We have 11 crystals of space group I4/mmm and want one with a transverse speed of sound of 2.523 km/s, give or take 0.080 km/s. The transverse speed of sound is obtained from PBEsol calculations in VASP, for one candidate after another.

For reference, the table below lists the mean nearest-neighbour distance of every candidate, taken from earlier calculations.

```
candidate,mean nearest-neighbour distance (Å)
BePd2,2.3910
Nb2Ru,2.7398
Zr2TiC3,2.2159
Zr2HfC3,2.3138
LaFe2P2,2.3669
Li6SeS2,2.4775
BaRu2As2,2.6148
Cr2Pd5Pt,2.7117
SrPd2Si2,2.6235
K6SeS2,3.2059
Li3Cl2F,2.1096
```

In earlier results for crystals of space group I4/mmm, candidates with a larger mean nearest-neighbour distance have mostly had a lower transverse speed of sound, which points the search in a useful direction.

Our first choice is K6SeS2. Its transverse speed of sound is 2.167 km/s.

To bring the value up, we pick Nb2Ru, whose mean nearest-neighbour distance of 2.7398 Å is smaller. This yields 2.498 km/s.

The result for Nb2Ru, 2.498 km/s, lies within the tolerance, so we stop here.